What strain along [001] under uniaxial stress gives BeSiN2 (I-42d) a transverse strain of 0.506 %, within 0.050 %? MACE-MPA-0 calculations in MACE provide the answer. Calculations are available only at -1.6, -0.8, +0.8 and +1.6 %.

The first result, at -0.8 %, is 0.242 %. The value so far is too low. Since a crystal that is stretched in one direction usually shrinks across it, the next setting is -1.6 %, which gives 0.493 %. That is close enough to 0.506 %. The search needed two runs in all.